### The minimum direct gap across films that contain tin and the search for a match

The question here is which of 14 films that contain tin has a minimum direct gap of 1.49 eV to within 0.08 eV. We calculate the minimum direct gap candidate by candidate with PBEsol, using VASP. Earlier calculations give the mean nearest-neighbour distance for every candidate, as summarised in the following table.

```
candidate          crystal structure    film  mean nearest-neighbour distance (Å)
MgSnO3(001)                     C2/m  12.0 Å                                1.965
BaSn2PbS4(010)                  C2/m   8.4 Å                                2.680
SnO2(100)                   P4_2/mnm  11.9 Å                                2.045
HfSnO4(001)                   P2_1/c   5.3 Å                                1.970
MgSnPbSe3(11-20)                P3m1   4.1 Å                                2.674
SnS2(001)                      Fd-3m   5.2 Å                                2.472
ZnSnO3(0001)                     R-3   4.7 Å                                1.929
SnSiO4(010)                       Pc   5.3 Å                                1.691
Na2CdSnS4(001)                 I-42m   6.6 Å                                2.529
Mg2Sn(111)              antifluorite  15.6 Å                                2.877
PbSnS2(110)                   P4/mmm   5.9 Å                                2.595
TiNiSn(110)             half-Heusler   4.1 Å                                2.369
CdSnTeSe(11-20)                  R3m   8.5 Å                                2.728
Sn2Pb3Te3Se2(010)               Imm2  12.5 Å                                2.941
```

Among films that contain tin, a larger mean nearest-neighbour distance has mostly gone together with a smaller minimum direct gap in earlier results. This trend guides which candidate we try next. For PbSnS2(110), the first candidate, we obtain 1.30 eV. The result falls short of the target, which points to a smaller mean nearest-neighbour distance. We therefore take SnS2(001) (2.472 Å) and obtain 1.39 eV. A linear estimate from the two latest results points to a mean nearest-neighbour distance around 2.335 Å, and TiNiSn(110) (2.369 Å) is the nearest candidate still left. It gives 0.40 eV. Against expectation, the value for TiNiSn(110) moved away from the target, so the mean nearest-neighbour distance is only part of the picture. We continue nonetheless. Since the value is too low, the next candidate should have a smaller mean nearest-neighbour distance. We chose ZnSnO3(0001), with 1.929 Å, and found 2.53 eV. From a linear estimate based on the last two results, the target corresponds to a mean nearest-neighbour distance near 2.144 Å. The closest remaining candidate is SnO2(100) (2.045 Å), which yields 1.44 eV. The result falls within the tolerance, so this is the crystal the search was after.